A crystal with the target work function among films with (100) faces

The aim of this search is a work function of 5.26 eV within 0.10 eV among 13 films with (100) faces. The work function of each candidate was calculated individually with PBEsol in VASP 6.6.1.

The mean nearest-neighbour distance of each candidate is known from earlier calculations and is listed below.

```
candidate,crystal structure,film,mean nearest-neighbour distance (Å)
Fe3NiP2(100),Pmn2_1,5.3 Å,2.208
CaGa(100),Cmcm,7.9 Å,2.826
TaSiAs(100),P4/nmm,7.0 Å,2.559
GaSb(100),I-4m2,16.3 Å,2.798
RuWO4(100),Cmmm,13.5 Å,1.917
ZrTi5N6(100),C2/m,19.2 Å,2.083
InPd2(100),Pnma,8.4 Å,2.681
GaPd2Sb(100),Pmn2_1,7.5 Å,2.516
Sc2InNi2(100),–,"7 Å, Ni at the surface",2.541
Ca2MgZnPd(100),Imm2,8.7 Å,2.706
W5Si5Ge3Sn2(100),–,"8 Å, Sn at the surface",2.592
TiVO4(100),Cmmm,12.9 Å,1.834
AlSnBrN2(100),I-4m2,7.4 Å,2.000
```

For films with (100) faces, earlier calculations show that the work function mostly falls as the mean nearest-neighbour distance rises: a larger mean nearest-neighbour distance usually comes with a smaller work function. This guided my choice. Starting with RuWO4(100), I obtain 5.69 eV. To bring the result down, I turned to ZrTi5N6(100), which has a larger mean nearest-neighbour distance of 2.083 Å. Its result is 3.05 eV. Linearly, the last two results suggest a mean nearest-neighbour distance of roughly 1.944 Å. The nearest remaining candidate, AlSnBrN2(100) (2.000 Å), gives 5.31 eV. This crystal is therefore the one I was looking for.